Which of 8 crystals of space group I4/mmm has a maximum zone-centre phonon frequency without LO shift of 102.48 cm⁻¹, to within 7.00 cm⁻¹? To find out, the maximum zone-centre phonon frequency without LO shift is calculated for one candidate at a time with PBE+D3(BJ) in GPAW 26.7.0.

The table that follows sets out the mean nearest-neighbour distance for each candidate, taken from earlier calculations.

```
candidate,mean nearest-neighbour distance (Å)
PtPb2,2.955
WGe2,2.682
WSi2,2.597
PdAs2,2.707
WAs2,2.656
PtAs2,2.711
Ca2ZnAs2,2.546
WP2,2.583
```

Earlier results for crystals of space group I4/mmm show that those with a larger mean nearest-neighbour distance mostly have a lower maximum zone-centre phonon frequency without LO shift, which helps to guide the choice.

The first candidate is WAs2, with a maximum zone-centre phonon frequency without LO shift of 210.34 cm⁻¹. Too high, so we turn to a larger mean nearest-neighbour distance, choosing PtAs2 (2.711 Å), which gives 172.52 cm⁻¹. Since the value is above the target, a crystal with a larger mean nearest-neighbour distance comes next. PtPb2, whose mean nearest-neighbour distance is 2.955 Å, yields 103.65 cm⁻¹. This is the crystal being sought, so the search ends here.